The question here is at which share of Br replaced by Cl the mean nearest-neighbour distance of PbBr2 (single layer) reaches 3.03 Å, to within 0.02 Å. We answer it with PBE calculations in GPAW 26.7.0. Only the settings 0, 33.3, 50, 83.3 and 100 % are available for runs.

We start at 83.3 %, which gives 2.95 Å. That falls short of the target. To find out which way to go, we add a run at 33.3 %, and it gives 3.00 Å. On a straight line through the two most recent points, the target would be met at about 3 %. The closest available setting, 0 %, gives 3.08 Å. No setting meets the tolerance. The target of 3.03 Å lies between the results for 0 % and 33.3 %, which are neighbours among the available settings, but neither is close enough. The nearer of the two is 33.3 %, at 3.00 Å. A straight line between the two results reaches the target at about 21 %.